Target density of SiO2 (rutile) and the corresponding share of Si replaced by Hf

Calculations with SOGGA in VASP were used to find the share of Si replaced by Hf at which SiO2 (rutile) attains a density of 9.424 g/cm³, within 0.300 g/cm³. Only the values 0, 25, 50, 75 and 100 % can be sampled in the calculations.

A first run was made at 50 % and gave 7.429 g/cm³. As the value was too low and the direction of change was not yet known, a second run was made at 0 %. It gave 4.245 g/cm³. A straight line through the last two runs reaches the target at about 81 %. The nearest available setting, 75 %, gave 8.604 g/cm³. By a linear estimate, the target is reached at about 89 %. The run at the nearest setting, 100 %, yielded 9.483 g/cm³. As this falls within the tolerance, no further settings were examined.